## Screening crystals that contain tantalum for their elastic constant C33

Using PET-OMat-S in UPET, we calculate the elastic constant C33 of 11 crystals that contain tantalum one by one until a value of 690.7 GPa, within 20.0 GPa, is found. For each candidate, the formation energy is already known from earlier calculations, and we list it below.

| candidate | formation energy (eV/atom) |
|---|---|
| Ti3Ta3Al2 (R32) | −0.18 |
| TaNbSiC (R3m) | −0.41 |
| TaN (P6_3/mmc) | −1.08 |
| Ta3Nb2C5 (R-3m) | −0.59 |
| TaMo2 (CdI2 type) | −0.11 |
| Ta2ReMoP4 (P3m1) | −0.66 |
| Ta5VC4 (P-3m1) | −0.37 |
| HfTaNb4N6 (P3m1) | −1.07 |
| TaCu2Ru (P4/mmm) | −0.03 |
| TaRh (P4/nmm) | −0.42 |
| TaW3N4 (P-3m1) | −0.48 |

Earlier results for crystals that contain tantalum show that those with a higher formation energy mostly have a lower elastic constant C33. We use this to guide the choice among the candidates.

Starting with TaNbSiC, we obtain an elastic constant C33 of 258.7 GPa. We are below the target, so a crystal with a lower formation energy comes next. For TaN, with −1.08 eV/atom, the value is 677.1 GPa. This value lies within the tolerance of the target, so this crystal is the one we were looking for.